# Setting the mean nearest-neighbour distance of ScAlGa2O6 (R3): a search over biaxial strain in the (0001) plane

ScAlGa2O6 (R3): the biaxial strain in the (0001) plane is sought at which the mean nearest-neighbour distance equals 1.9166 Å within 0.0010 Å. Runs use PBEsol in VASP 6.6.1. The available settings are limited to -2.25, -1.5, -0.75 and 0 %.

First run, at 0 %: 1.9238 Å.

Current result: too high. Because stretching a crystal usually moves its atoms apart, the search moves to −0.75 %. Result: 1.9163 Å. This is within tolerance. The search ends.